With PBE in CP2K 2026.2, 12 crystals that contain lutetium are calculated one at a time until a formation energy within 0.09 eV/atom of -1.16 eV/atom is found.

The table below lists the volume per atom of each candidate, taken from earlier calculations.

| candidate | volume per atom (Å³) |
|---|---|
| LuAlGaN3 (Imm2) | 10.822 |
| LuNbO4 (P-4m2) | 11.501 |
| LaLuAl2O6 (P4/mmm) | 10.574 |
| LuS (NiAs type) | 19.890 |
| LaLuAl2O6 (R32) | 10.735 |
| LaLuO3 (cubic perovskite) | 15.345 |
| LuGa3O6 (Cm) | 12.805 |
| LuGa3 (Cu3Au type) | 18.825 |
| Lu2YBiO6 (P4/mmm) | 14.954 |
| KLuTeS (R3m) | 29.762 |
| LuAlGa2Se6 (R3) | 23.687 |
| LuYNi4Si4 (C2/m) | 14.847 |

Within crystals that contain lutetium, the volume per atom and the formation energy have so far tended to rise together, those with a larger volume per atom mostly having a higher formation energy. This informs the selection.

First to be calculated is LaLuAl2O6 (P4/mmm), with -3.15 eV/atom. Below target. Next: LuAlGa2Se6, larger volume per atom (23.687 Å³). Result: -0.81 eV/atom. On a linear estimate the target corresponds to a volume per atom of about 21.726 Å³. Among those left, LuS lies closest with 19.890 Å³. Its result is -1.81 eV/atom. No crystal was found to meet the target of -1.16 eV/atom. According to the rule governing the search and the values obtained so far, the required volume per atom lies between 19.890 Å³ and 23.687 Å³, and none of the untried candidates lies within that span. Closest recorded value: -0.81 eV/atom, for LuAlGa2Se6.